From 15 crystals of three elements, a crystal with a transverse speed of sound of 3.48 km/s, within 0.10 km/s, is to be found. Candidates are calculated singly with PET-OMAD-S in UPET 0.3.1. Earlier calculations give the following values of volume per atom for the candidates.

```
candidate,structure,volume per atom (Å³)
Al2InSb3,I-4m2,30.8
RbKTe,half-Heusler,47.2
Al2BSb3,P3m1,25.2
AlGa3P4,P-4m2,20.2
YInPd2,Heusler,18.7
Ti2NbAl5,P4/mmm,15.8
Mg2TeSe,I-42d,29.5
SrWS4,I4_1/a,25.1
LaSb2As3,P-6m2,25.8
K5Ca2Bi3,I4/mmm,40.1
Sr5Br8Cl2,P4/n,29.8
Ti3Nb3Si4,Amm2,15.2
Cd5TeSe4,Imm2,29.3
YAsO4,I4_1/amd,13.2
Ga3In2N5,R3m,13.0
```

In choosing among the candidates, use is made of the observation that, for crystals of three elements, a larger volume per atom mostly goes with a lower transverse speed of sound.

For Ti2NbAl5, the first candidate, the transverse speed of sound comes out as 4.08 km/s. The result is too high. AlGa3P4, whose volume per atom is larger at 20.2 Å³, follows and gives 3.45 km/s. With 3.45 km/s, AlGa3P4 meets the target of 3.48 km/s. In all, two runs were made.